**Screening of crystals that contain ruthenium for a target mean nearest-neighbour distance**

It is to be found which of 16 crystals that contain ruthenium reaches a mean nearest-neighbour distance of 2.614 Å to within 0.010 Å. For this, r2SCAN calculations in VASP are run on one candidate at a time. The table below lists the known mean atomic mass of each candidate.

```
candidate,structure,mean atomic mass (u)
Al6NiCu2Ru3,Cmmm,54.24
AlRu,CsCl type,64.03
InPtRuSb,Cm,133.18
HfAlIrRu,F-43m,124.69
CoRu7,P-6m2,95.80
Nb2Ru3MoSi3,Amm2,74.36
TiNb3Al2Ru6,P-3m1,82.25
RuSbAs,Pmn2_1,99.25
V2CoRuSi2,Pmn2_1,53.01
ZrRu6Si6,P6/mmm,66.63
RuAs,wurtzite,88.00
NiPtRu2,P4mm,113.98
TiCo2RuSi8,Pmmm,40.96
NbAlRu6,P4/mmm,90.79
VRu3,Cu3Au type,88.54
NiRu,CsCl type,79.88
```

For crystals that contain ruthenium, it is known from earlier results that a higher mean atomic mass mostly goes with a larger mean nearest-neighbour distance. Candidates are chosen with this in mind.

1. A first calculation was made for TiCo2RuSi8, giving 2.348 Å.
2. To bring the result up, a candidate with a higher mean atomic mass is needed. The next calculation is for CoRu7, with a mean atomic mass of 95.80 u, and gives 2.611 Å.

The target of 2.614 Å is met by this crystal, so the search is ended here.